The task is to find, among 15 crystals of space group P-3m1, a crystal whose mean nearest-neighbour distance is 2.62 Å within 0.03 Å. Each candidate is calculated in turn with LDA, using SIESTA. The mean atomic mass of each candidate is already known and is listed below.

<table>
<tr><th>candidate</th><th>mean atomic mass (u)</th></tr>
<tr><td>Zr2HfS6</td><td>61.48</td></tr>
<tr><td>GaIn2As3</td><td>87.35</td></tr>
<tr><td>NiRu2</td><td>86.94</td></tr>
<tr><td>PtPb2</td><td>203.16</td></tr>
<tr><td>Y3InAg2</td><td>99.55</td></tr>
<tr><td>WMo2N3</td><td>69.63</td></tr>
<tr><td>Ba3CaRu2Se9</td><td>91.00</td></tr>
<tr><td>Ba3CaRu2O9</td><td>53.21</td></tr>
<tr><td>VSn3Se8</td><td>86.57</td></tr>
<tr><td>Ba3CaRu2S9</td><td>62.85</td></tr>
<tr><td>ReW2O9</td><td>58.16</td></tr>
<tr><td>Y2Ge2O5</td><td>44.79</td></tr>
<tr><td>Ge3Te2Se</td><td>92.01</td></tr>
<tr><td>WMo2</td><td>125.25</td></tr>
<tr><td>MoSeS</td><td>68.99</td></tr>
</table>

Guide for the search: in earlier results for crystals of space group P-3m1, a higher mean atomic mass mostly came with a larger mean nearest-neighbour distance.

The calculation for PtPb2, the first candidate, gives 2.77 Å. The result is too high. With a lower mean atomic mass of 125.25 u, WMo2 is next and gives 2.70 Å. Above the target: the next choice is Ge3Te2Se, with a lower mean atomic mass of 92.01 u, giving 2.89 Å. Against the rule of thumb, Ge3Te2Se moved the value away from the target. The mean atomic mass alone does not decide the outcome. Since the value exceeds the target, the search moves to a lower mean atomic mass. ReW2O9, at 58.16 u, gives 1.87 Å. A straight line through the last two points reaches the target at a mean atomic mass near 83.05 u. Closest among the rest is VSn3Se8, with 86.57 u, giving 2.60 Å. With 2.60 Å, VSn3Se8 meets the target after five runs.